Here are 13 crystals that contain phosphorus. We want one whose band gap comes to 2.56 eV, within 0.07 eV. Candidates are calculated one after another with WC in FLEUR. The crystal structures were relaxed beforehand with PBEsol.

The following table lists the known mean atomic mass of each candidate:

```
candidate  structure  mean atomic mass (u)
Ga2InP3         P3m1                    58
GaAlP2            Cm                    40
V3AsP2          Cmcm                    48
B12SbP           R3m                    20
Ca2PBr          R-3m                    48
CaPd2P2         Fmmm                    63
AlCuBi2P2         C2                    95
CdHgPBr         Pmm2                   106
Ca3PCl3        Pm-3m                    37
NbP          WC type                    62
Al4As3P        P-4m2                    45
CdSnP2          P3m1                    73
MgCuP           Pnma                    40
```

Past calculations on crystals that contain phosphorus point to a trend. A higher mean atomic mass mostly comes with a smaller band gap. This guides the choice of candidates.

The search opens with Ga2InP3. Its band gap is 0.90 eV.

That is too low, so the next candidate should have a lower mean atomic mass. The choice is B12SbP, whose mean atomic mass is 20 u. It gives 2.55 eV.

It lies within the tolerance, so this is the crystal that was sought. The search took two runs.